Here the question is which of 11 crystals that contain antimony reaches a maximum zone-centre phonon frequency without LO shift of 335.0 cm⁻¹, within 7.0 cm⁻¹. The candidates are calculated with LDA in SIESTA, one at a time. We begin with what is already known. Earlier calculations provide the mean nearest-neighbour distance for every candidate, and these values are collected here.

| candidate | structure | mean nearest-neighbour distance (Å) |
|---|---|---|
| ScGaSb2 | P3m1 | 2.685 |
| ScNiSb | half-Heusler | 2.592 |
| GaAlSb2 | P-4m2 | 2.642 |
| BiSbTe3 | P2/m | 3.052 |
| ScSbTeSe2 | R3m | 2.780 |
| GaInSbAs | P3m1 | 2.599 |
| GaBSb2 | C2/m | 2.596 |
| AlInSbAs | Pmm2 | 2.569 |
| Sn2SbI | P-6m2 | 3.128 |
| CdCuSb | half-Heusler | 2.680 |
| Sb2Te2Se | R3m | 2.962 |

Among crystals that contain antimony, earlier results show a general pattern: where the mean nearest-neighbour distance is larger, the maximum zone-centre phonon frequency without LO shift is mostly lower. This helps guide the search.

Our first choice is BiSbTe3, and its maximum zone-centre phonon frequency without LO shift turns out to be 159.6 cm⁻¹. As the value falls short of the target, a crystal with a smaller mean nearest-neighbour distance is chosen next. This is AlInSbAs, at 2.569 Å, and the result is 332.6 cm⁻¹. With this result the search ends: this crystal is the one that was looked for.